The search described here concerns the biaxial strain in the (100) plane at which the band gap of BiSbTe2Se (C2/m) attains 0.305 eV, allowing a deviation of 0.010 eV. It relies on calculations with GLLB-SC, run in GPAW 26.7.0. The calculations rest on crystal structures obtained beforehand by relaxation with r2SCAN+D3(BJ). Calculations can be performed only at the following settings: -0.8, 0, +0.8 and +1.6 %.

The search begins at 0 %, where the result is 0.397 eV. This value is too high, and a single run does not indicate in which direction to proceed. A second run is therefore made at +1.6 %, giving 0.211 eV. A straight line fitted to the last two values meets the target at approximately +0.79 %. The run at +0.8 %, the setting closest to this estimate, returns 0.304 eV. This agrees with the target within the tolerance, so no further calculation is required.